This workflow looks for the biaxial strain in the (001) plane that brings the band gap of WMo3Te8 (Imm2) to 0.68 eV, allowing a deviation of 0.01 eV, and answers the question with optB88-vdW calculations in CP2K. Before these calculations, the crystal structures had been relaxed with a different method, rev-vdW-DF2. Calculations are limited to a fixed set of settings, namely -3.6, -2.4, -1.2 and 0 %.

The first run, at 0 %, gives 0.75 eV.

With the starting setting at the edge of what is available and its result above the target, the search can only proceed in one direction. It moves to -1.2 %, where the calculation returns 0.68 eV. This meets the target within the allowed tolerance, and the search ends with two runs in total.